We ask at which thickness of a film with (11-20) faces the minimum direct gap of InAgO2 (R-3m) reaches 0.524 eV, within 0.006 eV. We answer this with optB88-vdW calculations in SIESTA. The crystal structures were relaxed beforehand with PBEsol. Calculations are available only at 4.9, 6.6, 8.2 and 9.9 Å.

The initial setting is 6.6 Å. It yields 0.606 eV.
The first value is too high. To learn which way to move, we run at 8.2 Å. This gives 0.522 eV.
The target, 0.524 eV, is thus met within the tolerance. In total the search took two runs.